# Determination of the strain along [110] under uniaxial stress required for a target transverse strain in Ge3Sn (P-4m2)

Calculations at the PBE level with GPAW were used to find the strain along [110] under uniaxial stress for which the transverse strain of Ge3Sn (P-4m2) equals 0.723 % to within 0.070 %. Runs can be performed only at the settings -2.4, -1.2, +1.2 and +2.4 %, and no intermediate values are accessible.

At −1.2 %, a value of 0.354 % was obtained. The value obtained so far was too low. Since a crystal that is stretched in one direction usually shrinks across it, the search moved to −2.4 %, which gave 0.731 %.

This is within the tolerance, and the search was therefore ended. Exactly 0.723 % would be reached at approximately −2.37 %, as estimated by interpolation between the runs.